**Looking among films that contain arsenic for one with the wanted ionisation energy**

The question here is which of 13 films that contain arsenic has an ionisation energy of 4.0 eV, within 0.1 eV. The ionisation energy is calculated with PBEsol in the unnamed code, one candidate at a time. From earlier calculations, the mean nearest-neighbour distance of each candidate is already known. Here they are:

| candidate | crystal structure | film | mean nearest-neighbour distance (Å) |
|---|---|---|---|
| Al2InAsP2(11-20) | P3m1 | 8.0 Å | 2.39 |
| GaIn3AsN3(11-20) | P3m1 | 7.1 Å | 2.11 |
| ZnInAsTe(11-20) | R3m | 6.4 Å | 2.52 |
| SrMg2As2(11-20) | P-3m1 | 4.4 Å | 2.68 |
| In5Sb2AsP2(11-20) | R3m | 6.5 Å | 2.62 |
| AlGa2SbAs2(11-20) | P3m1 | 8.2 Å | 2.47 |
| BaMg2As2(11-20) | P-3m1 | 11.2 Å | 2.76 |
| Al2InAsN2(11-20) | P3m1 | 3.5 Å | 1.94 |
| ZnSnSbAs(11-20) | R3m | 10.6 Å | 2.55 |
| GaInAsP(010) | Cm | 4.1 Å | 2.38 |
| ZnAl4As4Se(11-20) | R3m | 8.0 Å | 2.41 |
| Ga5Sb3As2(100) | Imm2 | 8.4 Å | 2.52 |
| AlAsN2O(010) | Cc | 8.7 Å | 1.73 |

Earlier results for films that contain arsenic show that those with a larger mean nearest-neighbour distance mostly have a lower ionisation energy, so I used that to guide the choice.

1. I started with ZnSnSbAs(11-20), which gave 4.9 eV.
2. That is too high, so the next candidate has a larger mean nearest-neighbour distance: BaMg2As2(11-20), with 2.76 Å. It gave 4.0 eV.

That matches the target of 4.0 eV within the tolerance, so this is the crystal I was looking for. It took two runs to find it.